## The share of Mg replaced by Cd needed for a given mean nearest-neighbour distance of Mg4SiSnO8 (F-43m)

This section finds the share of Mg replaced by Cd at which the mean nearest-neighbour distance of Mg4SiSnO8 (F-43m) comes to 1.9232 Å, within 0.0040 Å, using calculations with SevenNet-0 in SevenNet 0.13.0. Calculations are available only at 0, 25, 50, 75 and 100 %.

At 75 %, the first calculation gives 1.9405 Å.

This is above the target. One run does not show which way to go, so a second run is made at 25 %. It gives 1.9063 Å.

On a straight line through the last two runs, the target falls at roughly 50 %. The next run is therefore at 50 %, which gives 1.9225 Å.

The result is within the tolerance, and with that the search is complete after three runs.